Which of these 11 crystals that contain rubidium has a bulk modulus of 61.82 GPa, within 6.00 GPa? We calculate the bulk modulus with SevenNet-l3i5+D3(BJ) in SevenNet, one candidate at a time. The following table gives the mean nearest-neighbour distance for each candidate, as obtained in earlier calculations.

| candidate | structure | mean nearest-neighbour distance (Å) |
|---|---|---|
| RbK2Ta3B2O12 | Amm2 | 1.8529 |
| CsRbF2 | P4/mmm | 3.0652 |
| CsRbSnF6 | P-3m1 | 2.2402 |
| RbHf2AlS4O2 | Cmmm | 2.2475 |
| CsRbNaScF6 | F-43m | 2.2837 |
| Cs3RbO2 | R-3m | 2.8157 |
| CsRbCl2 | P4/mmm | 3.5033 |
| Rb2TaNbO6 | I4mm | 2.1026 |
| RbHf2AlO6 | P4/mmm | 2.0271 |
| Cs3Rb5O4 | Cm | 2.7687 |
| RbY2AgF8 | P2/m | 2.3003 |

For crystals that contain rubidium, earlier results give a useful rule: the mean nearest-neighbour distance and the bulk modulus mostly move in opposite directions, so a larger mean nearest-neighbour distance points to a lower bulk modulus. We let this guide the search.

Our first calculation is for CsRbNaScF6, with a result of 38.23 GPa. Since we are below the target, we move to a smaller mean nearest-neighbour distance. The candidate is RbHf2AlO6 (2.0271 Å), and it gives 151.70 GPa. A linear estimate from the last two results points to a mean nearest-neighbour distance near 2.2304 Å. The closest remaining candidate is CsRbSnF6 (2.2402 Å), which gives 24.38 GPa. We fell short, so next comes Rb2TaNbO6, whose mean nearest-neighbour distance of 2.1026 Å is smaller. Its result is 60.96 GPa. This crystal meets the target of 61.82 GPa within the tolerance, so it is the one we were looking for. The search took four runs.